The task is to pick, from 13 crystals that contain arsenic, a crystal whose estimated Vickers hardness is 7.73 GPa, within 0.20 GPa. The estimated Vickers hardness is computed with PBEsol in the unnamed code, one candidate after another.

Here is the mean nearest-neighbour distance for each candidate, taken from earlier calculations:

| candidate | structure | mean nearest-neighbour distance (Å) |
|---|---|---|
| InAs | zinc blende | 2.64 |
| Al4AsP3 | R3m | 2.38 |
| Ga6SbAsP4 | C222 | 2.40 |
| In2SbAs | Pmm2 | 2.69 |
| In2BAsP2 | Cm | 2.20 |
| AlInSbAs | P3m1 | 2.56 |
| Al3AsN2 | I-4m2 | 2.02 |
| GaIn2AsP2 | Cm | 2.44 |
| In3AsP2 | I-4m2 | 2.57 |
| Ga2In5As7 | R3m | 2.55 |
| In2SbAs | P-4m2 | 2.70 |
| GaIn6As7 | R3 | 2.57 |
| B4AsP3 | R3m | 1.96 |

To choose the next candidate, it helps that for crystals that contain arsenic a larger mean nearest-neighbour distance has mostly gone with a lower estimated Vickers hardness in earlier results. I started with In2BAsP2, whose estimated Vickers hardness comes out as 6.33 GPa. The value is below the target. A crystal with a smaller mean nearest-neighbour distance is needed, so I took Al3AsN2 (mean nearest-neighbour distance of 2.02 Å), and it gives 7.59 GPa. So this is the one, and the search ends after two runs.